## Screening crystals of space group Cm for a chosen effective electron mass

Among 14 crystals of space group Cm, I searched for one with an effective electron mass within 0.01 mₑ of 0.40 mₑ, calculating the candidates one at a time with PBE+D4 in CP2K 2026.2. Values of the band gap from earlier calculations are available for all candidates. They are listed here.

```
candidate,band gap (eV)
Al2Ga2As3P,1.1
AlGa7As7P,0.6
Al3Ga2InP6,1.5
Al3SbAsP,0.9
Al3SbAs2,0.8
Al3GaInSb5,0.7
ZnCd3Te2SeS,0.5
Zn3CdHgTe5,0.5
LuGaO3,2.5
MgZnSe2,1.7
Al2GaIn2Sb5,0.4
Mg3CdSe2S2,2.2
GaB2SbN2,0.3
Al3Ga2InAs2P4,1.3
```

For crystals of space group Cm, earlier results indicate that a larger band gap mostly goes with a larger effective electron mass, and I chose the candidates with this in mind. My first calculation was for Mg3CdSe2S2. The result is 0.21 mₑ. That is too low, so I turned next to a crystal with a larger band gap: LuGaO3, whose band gap is 2.5 eV. It gives 0.40 mₑ. This crystal meets the target of 0.40 mₑ, and I ended the search here.